Calculations with the unnamed code, using r2SCAN, are employed to determine the strain along [11-20] under uniaxial stress at which the volume per atom of NbB2 (P6/mmm) equals 9.327 Å³ to within 0.010 Å³. Calculations are, however, available only at -2, -1, 0, +1 and +2 %, so the answer must be drawn from these settings alone.

Starting at -1 %, one obtains 9.184 Å³.

+1 % is the setting taken next. The reasoning is straightforward: the value is at present too low, and stretching a crystal usually gives it more volume. At +1 % the calculation gives 9.282 Å³.

Taking the last two results to lie on a straight line gives an estimate of about +1.9 %, and the run is made at the nearest available setting, +2 %. It gives 9.333 Å³.

This agrees with the target of 9.327 Å³ to within the tolerance, and the search ends after three runs.